# Finding, among crystals that contain niobium, a crystal that meets a required density of states near the Fermi level

The question here is which of 12 crystals that contain niobium has a density of states near the Fermi level of 0.665 states/eV per atom, within 0.020 states/eV per atom. The density of states near the Fermi level is calculated with PBEsol in VASP 6.6.1, for one candidate at a time. Previous calculations have already established the mean nearest-neighbour distance of the candidates, and these values are listed here.

| candidate | mean nearest-neighbour distance (Å) |
|---|---|
| Ta3NbSi4 (Pmm2) | 2.6479 |
| TaNb3CN3 (Pmm2) | 2.2101 |
| NbSnO4 (R-3m) | 2.1202 |
| NbCrP8 (C2) | 2.2313 |
| HfNbP2 (P-6m2) | 2.5151 |
| NbWCN (Pmm2) | 2.1965 |
| TiNbAl3NiRu4 (Amm2) | 2.5496 |
| ScNbGa2 (P4/mmm) | 2.8479 |
| Nb2W5 (C2/m) | 2.7458 |
| HfNbW2N4 (P3m1) | 2.1522 |
| Hf2Nb2CrN5 (R3m) | 2.1650 |
| NbCoNiIr (Pmmm) | 2.6016 |

Earlier results for crystals that contain niobium show that those with a larger mean nearest-neighbour distance mostly have a higher density of states near the Fermi level as well, and this guides the choice among the candidates.

A first calculation, for Nb2W5, gives 0.423 states/eV per atom.

The value is below the target, and the next candidate is therefore ScNbGa2, whose mean nearest-neighbour distance of 2.8479 Å is larger. Its result is 0.683 states/eV per atom.

With this value inside the tolerance, the crystal in question has been found.